This section follows a search for the pressure that gives Li2AuSn (F-43m) a mean nearest-neighbour distance of 2.786 Å, within 0.004 Å, the mean nearest-neighbour distance being calculated with optB88-vdW in SIESTA. The search is confined to the settings 0, 1.5, 3, 4.5 and 6 GPa, since these are the only ones at which a run can be made.

We begin at 0 GPa, where the calculation gives 2.844 Å. It is known that pressure usually brings the atoms closer together. With the current value too high, this fixes the side on which the search must continue, and the run with 1.5 GPa returned 2.822 Å. The last two runs, joined by a straight line, suggest that the target is reached at about 4.0 GPa. We therefore take 4.5 GPa, the nearest setting, and obtain 2.784 Å. This meets the target 2.786 Å within the tolerance, which concludes the search after three runs.

A complete record of the runs, listed in the order of their execution, is given in the table below.

| pressure (GPa) | mean nearest-neighbour distance (Å) |
|---|---|
| 0 | 2.844 |
| 1.5 | 2.822 |
| 4.5 | 2.784 |